# Which strain along [0001] under uniaxial stress gives the wanted density for Ga7Sb4P3 (R3m)

I look for the strain along [0001] under uniaxial stress that gives Ga7Sb4P3 (R3m) a density of 4.94 g/cm³, within 0.01 g/cm³. Method: BLYP+D3(BJ), run in SIESTA. The available settings are -1, 0, +1 and +2 %, and nothing in between.

First run, at -1 %: 5.00 g/cm³. The value so far is too high. Since stretching a crystal usually lowers its density, I moved to 0 %, which gave 4.97 g/cm³. Drawing a straight line through the last two results, I expect the target at about +1.0 %. At +1 %, the nearest setting, the result is 4.94 g/cm³. This is close enough to 4.94 g/cm³. The search ends after three runs.

Below are all runs, in the order in which I ran them.

```
strain (%),density (g/cm³)
-1,5.00
0,4.97
1,4.94
```